Search over biaxial strain in the (001) plane for a target minimum direct gap in InP (zinc blende)

Search log for InP (zinc blende): which biaxial strain in the (001) plane gives a minimum direct gap of 0.38 eV, with a tolerance of 0.01 eV? Each point is a PBE calculation in VASP 6.6.1. Only -0.5, 0, +0.5 and +1 % are available as settings for the runs.

Starting point 0 % yields 0.44 eV. The value lies above the target. Since one run cannot tell which direction helps, a second is made at -0.5 %, with 0.45 eV. Moving away from the target means going back. At +0.5 %, on the other side, the result is 0.38 eV. Close enough to 0.38 eV. Done after three runs.